**A search of crystals with the rutile structure for a target static permittivity**

This section shows how to search a set of 12 crystals with the rutile structure for a static permittivity of 5.1, within 0.8. The static permittivity of each candidate is calculated in turn with PBE in VASP 6.6.1. For each candidate, the minimum direct gap is known from earlier calculations and is shown below.

```
candidate	minimum direct gap (eV)
PbCl2	3.2
CdF2	2.9
MgF2	6.9
CeO2	2.0
ZnF2	3.5
CaF2	6.7
PbBr2	2.8
CaCl2	5.3
MgCl2	4.5
HfO2	3.9
MgH2	4.6
SrCl2	5.3
```

For crystals with the rutile structure, earlier results suggest a simple rule: where the minimum direct gap is larger, the static permittivity is mostly lower. We let this rule guide the search.

We begin with MgH2. Its static permittivity comes out as 10.3.

The result lies above the target. We therefore turn to CaCl2, which has a larger minimum direct gap of 5.3 eV, and obtain 7.1.

Since the value is too high, the next candidate should have a larger minimum direct gap. We take CaF2 (6.7 eV) and find 6.6.

The result exceeds the target. Following the rule of thumb, we move to a larger minimum direct gap and calculate MgF2, whose minimum direct gap is 6.9 eV. The result is 5.4.

This crystal therefore meets the target of 5.1, and the search is complete. It took four runs.